The aim is to find which of 13 films that contain magnesium has a net spin moment per atom of 1.375 μB, within 0.050 μB. The net spin moment per atom is calculated with PBEsol in VASP, one candidate at a time. The table below gives the mean nearest-neighbour distance of each candidate, taken from earlier calculations.

| candidate | crystal structure | film | mean nearest-neighbour distance (Å) |
|---|---|---|---|
| MgNiO2(001) | – | 8 Å, Ni at the surface | 2.058 |
| MgFeCoO3(001) | – | 13 Å, Co at the surface | 2.101 |
| MgFeCuMo(110) | P4mm | 7.5 Å | 2.508 |
| Mg2Zn3CuO6(10-10) | – | 10 Å, Cu at the surface | 1.977 |
| MgFeF4(100) | Cmmm | 10.0 Å | 1.979 |
| DyMg(110) | CsCl type | 5.3 Å | 3.227 |
| MgZn2CuO4(010) | – | 11 Å, Cu at the surface | 1.913 |
| Mg2TiAl3Cu2(001) | – | 14 Å, Ti at the surface | 2.545 |
| MgMnGe(001) | P4/nmm | 19.3 Å | 2.556 |
| MgFeRh2(110) | – | 8 Å, Mg at the surface | 2.505 |
| Mg4CuO5(10-10) | – | 14 Å, Cu at the surface | 1.925 |
| MgFe2O3(001) | – | 13 Å, Fe at the surface | 2.083 |
| MgFeO2(11-20) | R-3m | 4.4 Å | 2.017 |

Previous work on films that contain magnesium indicates that a larger mean nearest-neighbour distance usually accompanies a larger net spin moment per atom. This relation helps decide which candidate to try next.

Starting with MgNiO2(001), we obtain 0.427 μB.

The value is below the target. The next candidate therefore has a larger mean nearest-neighbour distance: MgMnGe(001), at 2.556 Å, gives 0.639 μB.

Since the last result is too low, DyMg(110) is chosen next for its larger mean nearest-neighbour distance of 3.227 Å. The calculation gives 2.350 μB.

No untried candidate has a mean nearest-neighbour distance between 2.556 Å and 3.227 Å, which is the range that the results and the search rule point to. The nearest value found was 0.639 μB, for MgMnGe(001). For this reason the search is closed without a match.